For CdGeO3 (R-3c), the question is which biaxial strain in the (0001) plane brings the strain normal to the plane to 1.41 %, within 0.10 %. Runs with PBEsol in CP2K settle it. Only a discrete set of settings can be examined here, namely -2, -1, +1 and +2 %.

The first run, at -1 %, gives 0.68 %. The value so far is too low. Since a crystal that is stretched in a plane usually gets thinner across it, the next setting lies on the side that corrects this, and it is -2 %. It gives 1.39 %. With this result inside the tolerance, the search is complete. It took two runs.